Searching crystals that contain gallium for a chosen band gap

The task is to find which of 14 crystals that contain gallium comes to a band gap of 4.157 eV, allowing 0.200 eV. The candidates are calculated with HSE06@PBE in GPAW, one at a time. Before these calculations, the crystal structures were relaxed with PBEsol, which is another method. For every candidate, the mean atomic mass is already available, as shown below.

```
candidate,mean atomic mass (u)
AlGaInAs2P (Pm),65
Al6GaBP8 (F-43m),31
SrHfGa2O6 (Imm2),50
Al5GaAs6 (P31m),55
Al7GaN8 (Pm),23
GaInBi2S6 (P-6m2),79
GaB2N3 (Imm2),22
Ga2In3P5 (Imm2),64
Sr2Ga2HgO6 (R-3m),56
GaAgTe2 (I-42d),108
Ga5InP6 (Pmm2),54
AlGa3SbAsP2 (Amm2),62
GaTlTeSe (Amm2),120
GaBTeO2 (Cc),48
```

Earlier results for crystals that contain gallium show that those with a higher mean atomic mass mostly have a lower value of the band gap. This was used to guide the choice of candidates.

Starting with Ga5InP6, the band gap comes out as 2.140 eV.

Since the result is below the target, a crystal with a lower mean atomic mass is chosen next. This is GaB2N3, whose mean atomic mass is 22 u, and it gives 4.186 eV.

Since this lies within the tolerance, this crystal is the one being searched for.